**Finding the pressure that gives W2Mo2Se5S3 (P3m1) a chosen minimum direct gap**

The question is which pressure brings the minimum direct gap of W2Mo2Se5S3 (P3m1) to 1.43 eV within 0.01 eV. It is answered by runs with LDA in SIESTA 5.4.2. Runs are possible only at 0, 2, 4, 6 and 8 GPa.

The first run is at 0 GPa and gives 1.32 eV.
The first run used an end setting. Its result is too low. So the remaining candidates all lie on one side. The run at 2 GPa comes next. It yields 1.38 eV.
A linear estimate from the last two runs puts the target at about 3.7 GPa. The closest setting on offer is 4 GPa. It gives 1.43 eV.
This is within the tolerance. The search ends.